Which pressure gives AuSn (NiAs type) a mean nearest-neighbour distance of 2.8204 Å? A result within 0.0030 Å counts as a hit. Runs are made with PBE+D3(BJ) in CP2K. Settings in between cannot be run. The allowed settings are 0, 2, 4 and 6 GPa.

We start at 4 GPa. The result is 2.8017 Å.

So far the result is too low. Since pressure usually brings the atoms closer together, we move to 0 GPa. The result is 2.8380 Å.

By a straight line through the last two points, the target lies at about 1.9 GPa. We run at 2 GPa, the nearest setting. This gives 2.8187 Å.

The result agrees with 2.8204 Å within the tolerance. The search ends after three runs.